We looked for a crystal among 11 sheets that contain silicon whose electron affinity is 4.105 eV, within 0.040 eV, calculating one candidate at a time using PBE+D3(BJ) in VASP 6.6.1.

Earlier calculations give the following values of band gap for the candidates.

| candidate | form | band gap (eV) |
|---|---|---|
| Hg6Si2O7 | single layer | 2.058 |
| Si3As2O9 | 2 layers | 5.074 |
| SiP2 | 3 layers | 0.873 |
| V2MoSiO10 | 2 layers | 1.794 |
| SiS2 | single layer | 1.710 |
| SiGe5P6 | single layer | 1.658 |
| SiP | 2 layers | 1.452 |
| CrSiTe3 | 2 layers | 0.395 |
| SiGeP2 | single layer | 1.697 |
| SiGe2P3 | 2 layers | 0.888 |
| Cr2SiGeTe6 | 2 layers | 0.313 |

For sheets that contain silicon, previous calculations suggest a simple rule: where the band gap is larger, the electron affinity is mostly smaller. The next candidate is picked accordingly.

1. Starting with SiP, the calculated electron affinity is 3.999 eV.
2. The value falls short, which points to a crystal with a smaller band gap. Next is SiGe2P3 (0.888 eV), giving 4.114 eV.

The search is finished: this is the crystal that was sought, found after two runs.